# Finding the share of Mg replaced by Cu that gives Mg3ZnO4 (Pmmm) a chosen formation energy

For Mg3ZnO4 (Pmmm), the formation energy depends on the share of Mg replaced by Cu. The search seeks a formation energy of -1.87 eV/atom, within 0.09 eV/atom. The calculations use GPAW with PBEsol. The possible settings are 0, 33.3, 66.7 and 100 %. Values between them were not calculated.

The search starts at 0 %. This gives -2.42 eV/atom.
A result that is too low at an extreme setting leaves settings on one side only. The search therefore continued with 66.7 %. This run gave -1.27 eV/atom.
The last two runs define a straight line. It meets the target at about 32 %. The next run is at 33.3 %, the nearest setting. The result is -1.83 eV/atom.
This is within the tolerance, and the search ended.

The table below lists all runs described above, in the order in which they were made.

\begin{tabular}{lr}
\hline
share replaced (\%) & formation energy (eV/atom) \\
\hline
0 & -2.42 \\
66.7 & -1.27 \\
33.3 & -1.83 \\
\hline
\end{tabular}